Finding the share of Co replaced by Ni at which GdCo5 (P6/mmm) reaches a target formation energy

Question: at which share of Co replaced by Ni does the formation energy of GdCo5 (P6/mmm) reach -0.2959 eV/atom, within 0.0100 eV/atom? Calculations with PET-OMat-S in UPET answer it. Runs are possible only at 0, 40, 60, 80 and 100 %.

Starting at 0 %, the calculation returns -0.0873 eV/atom. The opening run takes an extreme setting. Its value comes out too high, so only the settings on one side stay in play. Next is 40 %, which gives -0.1553 eV/atom. The step moves toward the target but stops short, so we go further, to 80 %, and obtain -0.2419 eV/atom. The last step went the right way but not far enough, so the next run goes on to 100 %. It gives -0.2955 eV/atom. With this result inside the tolerance, the search ends. It takes four runs in all.